# Screening crystals that contain gold by band gap

To find which of 12 crystals that contain gold comes within 0.100 eV of a band gap of 2.259 eV, I ran HSE06 in VASP for one candidate at a time. For each candidate, the mean nearest-neighbour distance is known from previous calculations:

| candidate | structure | mean nearest-neighbour distance (Å) |
|---|---|---|
| ScAuO2 | R-3m | 2.061 |
| In3AuP2Te2 | P-4m2 | 2.635 |
| ScAuS2 | R-3m | 2.365 |
| MgAuSb | half-Heusler | 2.800 |
| Sr2AuAs | Heusler | 3.308 |
| AgAu2PSe4 | I-42m | 2.388 |
| AuPt | CsCl type | 2.770 |
| AlCd2AuTe4 | I-42m | 2.704 |
| CaAu2SiS4 | I222 | 2.272 |
| AuIrS2 | R-3m | 2.319 |
| Sr2LiAuO4 | P4/mmm | 2.168 |
| Au2S | Pn-3m | 2.297 |

In earlier results for crystals that contain gold, the band gap was mostly smaller where the mean nearest-neighbour distance was larger. I took this as the guide for the search. The search begins with AlCd2AuTe4, whose band gap is 1.269 eV. That is too low, so the next candidate has a smaller mean nearest-neighbour distance: AgAu2PSe4, at 2.388 Å. It gives 0.418 eV. Against the rule of thumb, AgAu2PSe4 moved the value away from the target. The mean nearest-neighbour distance evidently does not decide alone. I continued from there. Since the value is too low, the next choice is Sr2LiAuO4, whose mean nearest-neighbour distance is smaller at 2.168 Å. The result is 3.042 eV. The linear estimate from the last two results is a mean nearest-neighbour distance of about 2.234 Å. The closest remaining candidate is CaAu2SiS4, at 2.272 Å, giving 2.330 eV. That meets the target of 2.259 eV, and the search stops after four runs.